**Finding the strain along [110] under uniaxial stress that gives PbTiO3 (P4mm) a chosen mean nearest-neighbour distance**

To find the strain along [110] under uniaxial stress at which PbTiO3 (P4mm) has a mean nearest-neighbour distance of 2.0041 Å within 0.0007 Å, runs at several settings are calculated with r2SCAN in VASP. Calculations are available only at -0.75, 0, +0.75 and +1.5 %.

Starting at 0 %, the result is 1.9947 Å. So far the value is too low. It is known that stretching a crystal usually moves its atoms apart, and this points to +0.75 % as the next setting. The calculation there gives 1.9993 Å.

Drawing a straight line through the last two results puts the target near +1.53 %. The run is made at +1.5 %, the nearest available setting, and gives 2.0046 Å. Since the value is now within the tolerance, no further runs are needed. The search took three runs in all.